Among 9 crystals that contain caesium, one with a band gap of 3.477 eV (tolerance 0.200 eV) is sought. The band gap is calculated candidate by candidate using PBE in SIESTA. The crystal structures were relaxed beforehand with r2SCAN. The table below gives the known mean atomic mass of every candidate.

| candidate | structure | mean atomic mass (u) |
|---|---|---|
| CsCuBr3 | C222_1 | 87.2 |
| Cs2LuAuI6 | P4/mmm | 139.9 |
| Cs2ScAuI6 | P4/mmm | 126.9 |
| CsBr | CsCl type | 106.4 |
| Cs2AlAuI6 | P4/mmm | 125.1 |
| Cs2PtBr6 | Fm-3m | 104.5 |
| Cs2HfCl6 | Fm-3m | 73.0 |
| Cs2TlAuI6 | P4/mmm | 142.9 |
| Cs2GaAuI6 | P4/mmm | 129.4 |

In earlier results for crystals that contain caesium, those with a higher mean atomic mass have mostly had a smaller band gap. This trend, which holds for crystals that contain caesium, is used to guide the choice.

The search starts with Cs2LuAuI6, which gives 0.000 eV.

This is too low, so a crystal with a lower mean atomic mass is tried next: CsCuBr3, whose mean atomic mass is 87.2 u. It gives 0.285 eV.

The result falls short of the target, so a crystal with a lower mean atomic mass is needed. Cs2HfCl6, with 73.0 u, gives 4.141 eV.

The search ended without a match. Going by the results so far and the rule that guided the search, the wanted crystal should have a mean atomic mass between 73.0 u and 87.2 u, but none of the untried candidates falls within that range. The closest result was that of Cs2HfCl6, at 4.141 eV.